**Finding the biaxial strain in the (001) plane at which Sr2TiNbO6 (P4/mmm) reaches a target density**

At what biaxial strain in the (001) plane does Sr2TiNbO6 (P4/mmm) reach a density of 5.395 g/cm³, within 0.006 g/cm³? Calculations with PET-MAD-S 1.6 in UPET can answer that, as follows. Runs can be set up at 0, +0.5, +1 and +1.5 %, but not at any setting other than these.

At 0 % the result is 5.434 g/cm³.

So far the result is too high, and because stretching a crystal usually lowers its density, the search moves to +0.5 %. That run gives 5.396 g/cm³. That falls within the tolerance around the target, which ends the search.